### Target surface energy: a search through films that contain ruthenium

Task: find which of 9 films that contain ruthenium had a surface energy of 2.6 J/m², within 0.1 J/m². The surface energy was calculated with LDA in Quantum ESPRESSO 7.5, one candidate at a time. Known from previous calculations, the mean nearest-neighbour distance of the candidates was as follows.

<table>
<tr><th>candidate</th><th>crystal structure</th><th>film</th><th>mean nearest-neighbour distance (Å)</th></tr>
<tr><td>Ru3Mo(0001)</td><td>P6_3/mmc</td><td>10.7 Å</td><td>2.57</td></tr>
<tr><td>TiRu(110)</td><td>CsCl type</td><td>6.4 Å</td><td>2.57</td></tr>
<tr><td>Co4Ru3(100)</td><td>C2/m</td><td>12.4 Å</td><td>2.41</td></tr>
<tr><td>RuP4(001)</td><td>P-1</td><td>18.5 Å</td><td>2.20</td></tr>
<tr><td>TaRuO4(100)</td><td>Cmmm</td><td>12.8 Å</td><td>1.94</td></tr>
<tr><td>AlRu(110)</td><td>CsCl type</td><td>8.4 Å</td><td>2.54</td></tr>
<tr><td>Al2Ru(311)</td><td>antifluorite</td><td>12.2 Å</td><td>2.43</td></tr>
<tr><td>CoIrRu(11-20)</td><td>P3m1</td><td>5.3 Å</td><td>2.39</td></tr>
<tr><td>Al2CoRu(001)</td><td>P2_1</td><td>4.7 Å</td><td>2.37</td></tr>
</table>

The next candidate was chosen using earlier results for films that contain ruthenium, in which a larger mean nearest-neighbour distance mostly came with a higher surface energy.

First candidate: Al2CoRu(001). Its surface energy came out as 2.2 J/m². Result too low. Moved to a larger mean nearest-neighbour distance with AlRu(110) (2.54 Å): 2.6 J/m². That matched the target of 2.6 J/m² within the tolerance, and the search among crystals stopped here.